**Finding the pressure that gives CuGeO2 (P4/nmm) a chosen density**

Which pressure gives CuGeO2 (P4/nmm) a density of 5.200 g/cm³, to within 0.020 g/cm³? PBEsol+U runs in VASP settle this. Runs are possible only at the following settings: 0, 2.5, 5 and 7.5 GPa.

The first run, at 0 GPa, gives 5.031 g/cm³. The result so far is too low. As pressure raises the density, the search moves to 5 GPa, which yields 5.350 g/cm³. By a straight line through the last two points, the target lies at about 2.6 GPa. 2.5 GPa is nearest and gives 5.211 g/cm³. The target 5.200 g/cm³ is met within the tolerance, and the search ends.

The runs above, listed in the order in which they were carried out:

| pressure (GPa) | density (g/cm³) |
|---|---|
| 0 | 5.031 |
| 5 | 5.350 |
| 2.5 | 5.211 |